At which biaxial strain in the (001) plane does the minimum direct gap of SrTiO3 (cubic perovskite) come to 2.050 eV, within 0.004 eV? We run LDA calculations in FLEUR to find out. We relax the crystal structures with PBE before these calculations. At present the workflow accepts just the settings -1, 0, +1 and +2 %.

Our first run uses 0 % and returns 2.093 eV.

Too high so far. To learn which way to go, we add a run at +1 %, which gives 2.050 eV. That meets the tolerance, and the search for 2.050 eV ends here.